A band gap of 0.568 eV, within 0.100 eV, is to be found among 12 crystals that contain cadmium. Calculations with PBE in CP2K are carried out for one candidate at a time.

From earlier calculations, the mean nearest-neighbour distance is known for each of the candidates. The table below gives these values.

| candidate | structure | mean nearest-neighbour distance (Å) |
|---|---|---|
| Zn6CdHgSe8 | Cm | 2.51 |
| Cd6Te4SeS | P3 | 2.73 |
| HfCd2 | P6_3/mmc | 2.94 |
| MgCd2O3 | P-3m1 | 2.28 |
| Nb2ZnCdO7 | C2 | 1.92 |
| CdTe | P3_121 | 2.90 |
| Cd4TeSe3 | Amm2 | 2.72 |
| CdPb3Se4 | C2/m | 2.98 |
| Cd4Hg4Te3Se4S | Imm2 | 2.71 |
| Cd2SnTe2Se | Imm2 | 2.97 |
| MgHf2CdO6 | R3 | 2.06 |
| Zr4AlCd | P-6m2 | 2.85 |

Among crystals that contain cadmium, earlier results indicate that the band gap is mostly smaller where the mean nearest-neighbour distance is larger. The candidates are selected with this in mind. The calculation is first performed for Nb2ZnCdO7, yielding a band gap of 3.195 eV. To lower the result, a crystal with a larger mean nearest-neighbour distance is required, and Cd4TeSe3, with 2.72 Å, is selected. It gives 0.207 eV. A straight line through the last two results places the target at a mean nearest-neighbour distance of about 2.62 Å. Of the candidates left, Cd4Hg4Te3Se4S comes nearest, with 2.71 Å, and it gives 0.000 eV. Against the expectation from the rule of thumb, the value for Cd4Hg4Te3Se4S lies further from the target. It follows that the mean nearest-neighbour distance is not all that matters, and further candidates are examined. A crystal with a smaller mean nearest-neighbour distance is needed because the last value is too low. The choice falls on MgCd2O3 (mean nearest-neighbour distance 2.28 Å), which gives 0.549 eV. The result lies within the tolerance of the target, so this is the crystal that was looked for, and the search is concluded after four runs.